### A target formation energy among crystals of space group Pm

The task is to find, among 10 crystals of space group Pm, one whose formation energy is -0.34 eV/atom, within 0.04 eV/atom. Candidates are calculated one after another with PBE in VASP.

For each candidate, the mean nearest-neighbour distance from earlier calculations is listed here.

```
candidate      mean nearest-neighbour distance (Å)
In4Co3Ni3AgPd                                 2.56
TiCo3Ir3Mo                                    2.59
MgCuO2                                        1.95
In3BP4                                        2.28
Ga5As2P2N                                     2.25
Y3AlGa3InN8                                   2.03
Cd3Pt3SnSb                                    2.73
Zn2SnPb                                       2.80
Al5GaSb2As3P                                  2.49
HfTaC2                                        2.26
```

For crystals of space group Pm, earlier results show that the formation energy is mostly higher where the mean nearest-neighbour distance is larger. We let this guide the search.

The calculation for Y3AlGa3InN8, our first candidate, gives a formation energy of -0.78 eV/atom. Because the result is too low, HfTaC2 is calculated next. Its mean nearest-neighbour distance of 2.26 Å is larger, and it yields -0.87 eV/atom. The rule of thumb fails for HfTaC2, whose result moved away from the target. The mean nearest-neighbour distance alone does not settle it, so we keep going. Because the result is too low, In4Co3Ni3AgPd is calculated next. Its mean nearest-neighbour distance of 2.56 Å is larger, and it yields 0.10 eV/atom. Drawing a straight line through the two latest results gives a mean nearest-neighbour distance of about 2.42 Å. We take Al5GaSb2As3P, at 2.49 Å the closest of those left, and get -0.35 eV/atom. That matches the target within the tolerance. This crystal is the one we were looking for.